Finding the pressure that gives H9C14NO (P2_1/c) a chosen volume per atom

Using VASP with optPBE-vdW, we search for the pressure giving H9C14NO (P2_1/c) a volume per atom of 8.81 Å³, within 0.09 Å³. Any run has to use one of 0, 1.5, 3, 4.5 and 6 GPa.

The first run, at 0 GPa, gives 9.63 Å³.

It is known that pressure lowers the volume per atom. As the current value is too high, the search moves to 3 GPa and obtains 8.36 Å³.

The linear estimate from the last two runs is about 1.9 GPa. At 1.5 GPa, the nearest setting available, the result is 8.82 Å³.

That is close enough to the target of 8.81 Å³, and the search stops here.